The share of Te replaced by S at which Sc4Te5Se (single layer) reaches a target mean nearest-neighbour distance

The aim is to find the share of Te replaced by S that gives Sc4Te5Se (single layer) a mean nearest-neighbour distance of 2.7121 Å, to within 0.0200 Å. We run calculations with MACE-MPA-0 in MACE to find it. The runs are limited to 0, 20, 60, 80 and 100 %.

We start at 0 %. The result is 2.8152 Å. The search started at one end of the range, and the result was too high. That leaves only the settings on one side. I chose 60 % for the next run. The result was 2.6051 Å. A straight line through the last two runs reaches the target at about 29 %. The nearest setting we can use is 20 %. It gives 2.7198 Å. That is close enough to the target of 2.7121 Å. The search stops here.